**Finding the pressure that gives YMgScO4 (Aem2) a chosen mean nearest-neighbour distance**

Using r2SCAN in the unnamed plane-wave code, we look for the pressure that brings the mean nearest-neighbour distance of YMgScO4 (Aem2) to 1.986 Å, within 0.002 Å. The runs can only be made at the following settings: 0, 3, 6 and 12 GPa.

A first calculation at 0 GPa yields 1.998 Å.

To correct a value that is too high, we use the fact that pressure usually brings the atoms closer together. This leads to 3 GPa, and the run gives 1.986 Å. That is close enough to 1.986 Å, and no further runs are needed.